The aim is to find, among 9 crystals of space group P6/mmm, one with a minimum direct gap of 0.281 eV within 0.070 eV. Candidates are calculated one at a time with PBE in Quantum ESPRESSO.

The volume per atom of every candidate is known from previous calculations and is tabulated as follows.

```
candidate   volume per atom (Å³)
La2O3                       23.2
Cs2Zn3SN2                   30.8
Cs2Mg3SeN2                  33.4
KAs4IO6                     20.0
Li3N                        11.1
Li3As                       21.7
In2O3                       16.9
Li3P                        19.7
Cs2Zn3TeN2                  31.4
```

The choice is guided by earlier results for crystals of space group P6/mmm: in these, a larger volume per atom mostly accompanies a smaller minimum direct gap. Starting with Li3P, the result is 1.551 eV. Since the result is too high, Cs2Zn3TeN2 is chosen next for its larger volume per atom of 31.4 Å³. The result is 0.422 eV. By a linear estimate from the last two results, the target corresponds to a volume per atom of about 32.9 Å³. The nearest remaining candidate is Cs2Mg3SeN2, at 33.4 Å³. It gives 0.260 eV. This crystal fulfils the requirement. No further candidates are examined.